Screening of films with (101) faces by work function

Among 11 films with (101) faces, the one with a work function of 3.97 eV, within 0.05 eV, was sought. The work function was calculated for one candidate at a time with PBE in VASP.

Earlier calculations have provided the mean nearest-neighbour distance for each candidate. These values are given below.

```
candidate      crystal structure                    film  mean nearest-neighbour distance (Å)
CrSb2(101)                I4/mcm                   8.6 Å                               2.7525
MgIn3Ag2(101)                  –  9 Å, Mg at the surface                               2.8357
FeNi2Ru(101)                   –  8 Å, Ru at the surface                               2.5076
Sc2Co(101)                I4/mcm                   6.3 Å                               2.5109
NiCuRu2(101)                   –  8 Å, Cu at the surface                               2.4774
ZnIn2(101)                I4/mcm                  10.9 Å                               2.8748
CoIrSi4(101)              P4/mmm                   6.4 Å                               2.3105
BaCo2As2(101)             I4/mmm                  11.4 Å                               2.4760
ZnIr2B2(101)              I4/mmm                  11.6 Å                               2.2094
In3Ag2Au(101)                  –  9 Å, Au at the surface                               2.8495
In2Ni(101)                I4/mcm                  10.5 Å                               2.6489
```

For films with (101) faces, earlier results indicate that the work function is mostly smaller where the mean nearest-neighbour distance is larger. This was taken into account when the candidates were chosen. First, FeNi2Ru(101) was calculated, yielding a work function of 5.17 eV. This result is too high, so a candidate with a larger mean nearest-neighbour distance was taken next: ZnIn2(101), with a mean nearest-neighbour distance of 2.8748 Å. It gave 3.97 eV. The target is met by ZnIn2(101), at 3.97 eV.